The task is to find which of 10 crystals with the cubic perovskite structure that contain fluorine comes to a density of 4.404 g/cm³, allowing 0.090 g/cm³. The candidates are calculated with PET-MAD-S 1.6 in UPET, one at a time. For every candidate, the mean atomic mass is already available, as shown below.

| candidate | mean atomic mass (u) |
|---|---|
| CsPbF3 | 79 |
| KPdF3 | 41 |
| RbNbF3 | 47 |
| CsCaF3 | 46 |
| ZnAgF3 | 46 |
| KBaF3 | 47 |
| KCaF3 | 27 |
| BaAgF3 | 60 |
| MgHgF3 | 56 |
| CsSrF3 | 56 |

For crystals with the cubic perovskite structure that contain fluorine, previous calculations suggest that a higher mean atomic mass usually goes together with a higher density. The search made use of this trend.

The first calculation is for MgHgF3 and gives 7.354 g/cm³. The result lies above the target, so KCaF3 is tried next, as its mean atomic mass is lower (27 u). It gives 2.639 g/cm³. The last two results give a straight line. The target lies at a mean atomic mass of about 38 u. Of the candidates left, KPdF3 is closest (41 u). It gives 4.403 g/cm³. This is within the tolerance of the target, so this crystal is the one that was looked for.